### Tuning the volume per atom of MgGeN2 (R3m) through the biaxial strain in the (0001) plane

We search for the biaxial strain in the (0001) plane that gives MgGeN2 (R3m) a volume per atom of 11.588 Å³ within 0.040 Å³. The volume per atom is calculated with PET-OMAD-S in UPET. Only the settings -2, -1, 0, +1 and +2 % are available for calculation.

A first calculation at 0 % gives 11.977 Å³. The last result was too high. The relevant physical fact is that stretching a crystal usually gives it more volume. Accordingly, −2 % was chosen next. This run gave 11.607 Å³. The target is met within the tolerance. The search ends with this run.